## Selecting from crystals that contain magnesium by formation energy

The task is to find which of 12 crystals that contain magnesium has a formation energy of -1.2239 eV/atom, within 0.0600 eV/atom. The formation energy is calculated for one candidate at a time, with PBE in the unnamed code.

The following table gives the mean nearest-neighbour distance of every candidate, as found in earlier calculations.

```
candidate     structure  mean nearest-neighbour distance (Å)
Mg2ZnCd3Se5S       P3m1                                 2.58
Mg2ZnGeS4          P4mm                                 2.58
MgGeAs2          Pna2_1                                 2.50
MgZrTlAg          F-43m                                 3.02
LaPr3Mg8          P-4m2                                 3.26
Ca3Mg2           P4/mbm                                 3.34
Ca2MgGe2Pb        P-4m2                                 3.01
MgCd5O6            P3m1                                 2.16
Mg3HgSeS3          P3m1                                 2.50
Mg5TeSe3S          Imm2                                 2.59
MgS              P6_3mc                                 2.47
MgTi2GeO6            R3                                 1.94
```

Earlier results for crystals that contain magnesium show that those with a larger mean nearest-neighbour distance mostly have a higher formation energy, and we use this to guide the choice of the next candidate.

The search starts with MgGeAs2, for which the result is -0.2670 eV/atom. The value is too high. A smaller mean nearest-neighbour distance should help, so we take MgCd5O6, whose mean nearest-neighbour distance is 2.16 Å, and obtain -1.2469 eV/atom. We have therefore found the crystal in question and can stop here.